# Screening of crystals of three elements by maximum zone-centre phonon frequency without LO shift

This section searches 11 crystals of three elements for a maximum zone-centre phonon frequency without LO shift of 118.70 cm⁻¹, with a tolerance of 20.00 cm⁻¹. Each candidate is calculated in turn with PET-OMAD-S using UPET. The candidates and their known mean atomic mass are listed in the table below.

| candidate | structure | mean atomic mass (u) |
|---|---|---|
| AlGa4P5 | R3m | 46 |
| Ta2SiC | R-3m | 100 |
| LiNi2Sn | Heusler | 61 |
| RuWN | P4/nmm | 100 |
| Ti2CdPb | Pmmm | 104 |
| Zn3TeS2 | P3m1 | 65 |
| InAlSb2 | P3m1 | 96 |
| Pd2PtBi3 | R-3c | 172 |
| CdPbTe2 | R-3m | 144 |
| Sc2GaAg | P4/mmm | 67 |
| YGaN2 | I-42d | 47 |

Within crystals of three elements, earlier results link a higher mean atomic mass to a smaller value of maximum zone-centre phonon frequency without LO shift in most cases. The candidates are chosen accordingly.

1. The search starts with Zn3TeS2, whose maximum zone-centre phonon frequency without LO shift comes out as 329.87 cm⁻¹.
2. This result is too high, so the next candidate has a higher mean atomic mass: Ti2CdPb, with 104 u. It gives 217.71 cm⁻¹.
3. A straight line through the previous two results reaches the target at a mean atomic mass of about 138 u. Calculating CdPbTe2, the closest remaining candidate at 144 u, gives 123.11 cm⁻¹.

This crystal matches the target 118.70 cm⁻¹, so the search stops here after three runs.